## Strain along [110] under uniaxial stress as a control parameter for the band gap of SrHfO3 (I4/mcm)

At which strain along [110] under uniaxial stress does SrHfO3 (I4/mcm) reach a band gap of 5.577 eV, within 0.004 eV? We determine this by HSE06 calculations with VASP 6.6.1. No settings other than -1.5, -0.75, 0, +0.75 and +1.5 % can be used for a run.

We begin with 0 %, which yields 5.651 eV. That is too high. With one run we cannot tell which way to go, so a second run is made at +0.75 %. It gives 5.614 eV. A straight line through the last two runs reaches the target at about +1.50 %. The nearest available setting is +1.5 %, which gives 5.578 eV. The result is within the tolerance, which completes the search. In total we made three runs.